I want the density of SrCaMn2Bi4 (P4mm) to come to 7.722 g/cm³, within 0.006 g/cm³, and I search for the strain along [100] under uniaxial stress that achieves this with PBE calculations in VASP. You can choose among -2.4, -1.2, 0, +1.2 and +2.4 %, since these are the settings at which runs can be done.

I start at 0 % and get 7.707 g/cm³. The value so far is too low. Since stretching a crystal usually lowers its density, I know which side to search on, and I try −1.2 % next. It gives 7.736 g/cm³. I have to stop without a setting that fits. −1.2 % and 0 % sit next to each other and bracket 7.722 g/cm³, but each result is outside the tolerance. Of the two, −1.2 % comes closest at 7.736 g/cm³. On a straight line between them, the target would be met at about −0.6 %.